**Crystals that contain aluminium screened for a given effective hole mass**

Calculations with r2SCAN in VASP 6.6.1 were run one candidate at a time to find which of 16 crystals that contain aluminium had an effective hole mass of 1.74 mₑ, within 0.06 mₑ. The table below gives the minimum direct gap for each candidate, taken from calculations made earlier.

| candidate | structure | minimum direct gap (eV) |
|---|---|---|
| KAlSiO4 | P6_3 | 5.30 |
| Al3AsP2 | Cm | 2.36 |
| Al5In3P8 | P3m1 | 1.80 |
| AlGa2In3As6 | Cm | 0.47 |
| Al5InN6 | P2/m | 4.39 |
| YScAl2O6 | P-3m1 | 4.98 |
| Al5GaSb6 | P3m1 | 1.00 |
| AlAu2BiO4 | P-3m1 | 1.04 |
| Sc3Al2GaN6 | Amm2 | 2.15 |
| Al2CO | I-42d | 2.74 |
| AlAgTe2 | P-4m2 | 1.06 |
| BaZrAl2O6 | I-42m | 3.40 |
| LiAlO2 | R-3m | 7.63 |
| AlGa2In3N6 | Amm2 | 1.68 |
| Al2Ga2SbP3 | Amm2 | 0.52 |
| AlGa2InAs4 | P-4m2 | 0.87 |

We used a trend seen in earlier results for crystals that contain aluminium: a larger minimum direct gap mostly went with a larger effective hole mass.

YScAl2O6 was taken first, and its effective hole mass came out at 1.20 mₑ. With the result too low, we chose LiAlO2, whose minimum direct gap of 7.63 eV was larger. Its calculation gave 1.76 mₑ. This was the crystal in question, found after two runs.